Using MACE-MPA-0 in MACE, we look for the biaxial strain in the (001) plane at which CoNi2PdSi8 (Cm) has an in-plane stress of -2.5 GPa, give or take 0.3 GPa. The settings we can compute are limited to -1.6, -0.8, +0.8 and +1.6 %.

The starting point is -0.8 %, with a result of -1.3 GPa.
The value so far is too high. Since more stretching needs more tensile stress, the next setting to try is -1.6 %, which gave -2.7 GPa.
That falls within the tolerance, which finishes the search after two runs.